This search sought the pressure giving Zn2Ge2AsP3 (C2) a volume per atom of 20.00 Å³, within 0.07 Å³. All runs used PBE with Quantum ESPRESSO. Runs were possible only at 0, 1.5, 3, 4.5 and 6 GPa.

Run 1 was made at 1.5 GPa and gave 20.74 Å³. The value so far was too high. Since pressure lowers the volume per atom, the next run used 4.5 GPa, which gave 20.01 Å³. The result fell inside the tolerance, so no further runs were made. The search took two runs.